# The strain along [11-20] under uniaxial stress at which Na2TiWO6 (R3) reaches the wanted minimum direct gap

For Na2TiWO6 (R3), we want a minimum direct gap of 4.05 eV (within 0.01 eV) and ask which strain along [11-20] under uniaxial stress gives it. Calculations with GLLB-SC in GPAW were used to find out. For the crystal structures we relied on a previous relaxation done with PBE. The calculations could be done at -1.5, -1, -0.5 and 0 % only.

At 0 %, the result is 4.11 eV. The value from the first run, at the extreme setting, was too high. With only one direction left to go, we moved on to -1 %. This run gave 3.99 eV. From a straight line through the last two runs we expect the target at about -0.50 %. The nearest setting is -0.5 %, giving 4.05 eV. We stopped here, since this result is within the tolerance. In total the search took three runs.